Selecting from crystals with the rutile structure by maximum zone-centre phonon frequency without LO shift

Which of 14 crystals with the rutile structure has a maximum zone-centre phonon frequency without LO shift of 477.66 cm⁻¹, within 20.00 cm⁻¹? We calculated the maximum zone-centre phonon frequency without LO shift with r2SCAN in the unnamed code, one candidate at a time.

We list below the volume per atom of each candidate. The values come from earlier calculations.

```
candidate	volume per atom (Å³)
ZrO2	12.9
IrSe2	20.7
HfO2	12.6
GeO2	9.3
RuSe2	20.3
MoO2	10.9
CeO2	15.7
SnO2	12.1
WO2	11.0
Ti2N	12.3
ZnF2	11.5
RuS2	17.3
IrO2	10.6
TiO2	10.4
```

For crystals with the rutile structure, earlier results show that the maximum zone-centre phonon frequency without LO shift is mostly lower where the volume per atom is larger. The search made use of this. The first calculation, for Ti2N, gives 642.72 cm⁻¹. To lower the result, we chose CeO2, whose volume per atom is larger (15.7 Å³). This gives 648.36 cm⁻¹. The result for CeO2 runs against the expected trend. So the volume per atom does not fully determine the outcome. To lower the result, we chose RuSe2, whose volume per atom is larger (20.3 Å³). This gives 284.09 cm⁻¹. A straight line through the last two results points to a volume per atom near 17.9 Å³. The nearest candidate left is RuS2 (17.3 Å³), and it gives 475.32 cm⁻¹. It is therefore the crystal we were looking for. The search took four runs.